We search 12 crystals of space group R-3m for an elastic constant C11 of 51.22 GPa, within 10.00 GPa, running PET-OMat-S in UPET 0.3.1 on a single candidate at each step.

Earlier calculations give the volume per atom of each candidate, as listed below.

| candidate | volume per atom (Å³) |
|---|---|
| TiCdN2 | 11.586 |
| Sc4GaPt3 | 18.327 |
| Zn2Ni3O5 | 9.724 |
| NaInTe2 | 31.264 |
| Na4HgAs2 | 28.983 |
| ZrHfV2H8 | 7.702 |
| Ni3Cu3Si2 | 11.315 |
| Li2MgMnPd4 | 14.563 |
| Zr2Ru3N5 | 10.524 |
| Y3In2N5 | 14.043 |
| CaZnTe2 | 28.477 |
| Hf2SiC | 15.655 |

The search draws on earlier results for crystals of space group R-3m, which show that a larger volume per atom mostly comes with a lower elastic constant C11.

We start with Y3In2N5, which gives 294.20 GPa. Since the value is too high, the next choice is CaZnTe2, with a larger volume per atom of 28.477 Å³. The calculation returns 53.53 GPa. That identifies the crystal in question, which ends the search after two runs.